Our task is to find, among 14 crystals of the Cu3Au type, a crystal with a longitudinal speed of sound of 6.497 km/s, within 0.200 km/s. Each candidate is calculated in turn with MACE-MPA-0, using MACE.

The mean atomic mass of each candidate is known beforehand and is listed below.

| candidate | mean atomic mass (u) |
|---|---|
| Au3Pt | 196.50 |
| Cd3Pd | 110.91 |
| CaPb3 | 165.42 |
| Ni3Si | 51.04 |
| CaSn3 | 99.05 |
| Co3Ag | 71.17 |
| Co3Pt | 92.97 |
| Ru3Mo | 99.79 |
| Ni3Ge | 62.18 |
| Ti3Zn | 52.25 |
| MgPb3 | 161.48 |
| AlCu3 | 54.41 |
| SrPb3 | 177.30 |
| HfIr3 | 188.79 |

Within crystals of the Cu3Au type, earlier results show that a lower longitudinal speed of sound is mostly found together with a higher mean atomic mass, and we let this guide the choice.

The search opens with CaPb3, whose calculated longitudinal speed of sound is 2.476 km/s. Since the value is too low, the search turns to a lower mean atomic mass, choosing Ni3Si (51.04 u). It gives 6.565 km/s. Since this is within the tolerance of the target, this crystal is the one we were looking for.